Adjusting biaxial strain in the (11-20) plane to reach a set band gap for LiAlO2 (R-3m)

Calculations with PBE in GPAW 26.7.0 serve to determine the biaxial strain in the (11-20) plane at which LiAlO2 (R-3m) reaches a band gap of 6.44 eV, within 0.02 eV. The crystal structures had been relaxed with PBEsol before these calculations. The accessible settings are limited to -0.8, 0, +0.8 and +1.6 %, and no intermediate values can be run.

At -0.8 %, the first run gives 6.55 eV.

With the first run at the end of the available range and its result too high, all remaining candidates lie on one side. 0 % is tried next and gives 6.44 eV.

That result lies within the tolerance, so the search stops here after two runs.